Screening crystals with the fluorite structure for a chosen value of shear modulus

Among 8 crystals with the fluorite structure, I searched for one with a shear modulus of 58.9 GPa, to within 3.0 GPa, calculating candidates one by one with MACE-MPA-0 in MACE 0.3.16. Below is the mean nearest-neighbour distance of each candidate, taken from earlier calculations.

| candidate | mean nearest-neighbour distance (Å) |
|---|---|
| CrH2 | 1.778 |
| NiPt2 | 2.499 |
| TbH2 | 2.264 |
| ZrO2 | 2.233 |
| HfO2 | 2.197 |
| TiO2 | 2.092 |
| NbH2 | 1.971 |
| CoCu2 | 2.424 |

The choice is guided by earlier results for crystals with the fluorite structure, where a larger mean nearest-neighbour distance has mostly come with a lower shear modulus.

1. The first run, on CrH2, gives 71.9 GPa.
2. To bring the value down I go to a larger mean nearest-neighbour distance: TiO2 at 2.092 Å gives 84.4 GPa.
3. TiO2 did not behave as the rule of thumb predicts and moved the value away from the target. I conclude that the mean nearest-neighbour distance is not everything and continue. To bring the value down I go to a larger mean nearest-neighbour distance: TbH2 at 2.264 Å gives 58.1 GPa.

That matches the target of 58.9 GPa, so the search ends here after three runs.